## Finding the thickness of a film with (100) faces that gives CdSb2 (Pna2_1) a target mean nearest-neighbour distance

For CdSb2 (Pna2_1), the mean nearest-neighbour distance should come to 2.8055 Å, within 0.0005 Å. Calculations with r2SCAN in VASP 6.6.1 determine the thickness of a film with (100) faces needed. Calculations are available only at the following settings: 5.7, 11.3, 17 and 22.7 Å.

We start at 17 Å and obtain 2.8070 Å. This is too high, and one run does not show which way to go. A second run at 5.7 Å gives 2.7976 Å. Since the target falls between the runs at 5.7 Å and 17 Å, we try 11.3 Å, between them, and obtain 2.8056 Å. With this value inside the tolerance, no further runs are needed.